Using PBE in VASP 6.6.1, we look for the biaxial strain in the (001) plane at which the mean nearest-neighbour distance of Ti4Ni3P8 (P-4m2) equals 2.375 Å to within 0.001 Å. Keep in mind that calculations are available only at -2.4, -1.6, -0.8 and 0 %, so the answer has to be one of these settings.

The calculation at 0 % comes out at 2.382 Å.

So far the result is too high. Recall that stretching a crystal usually moves its atoms apart. Following that, we try -0.8 % next and obtain 2.375 Å.

That is within the tolerance, which ends the search after two runs.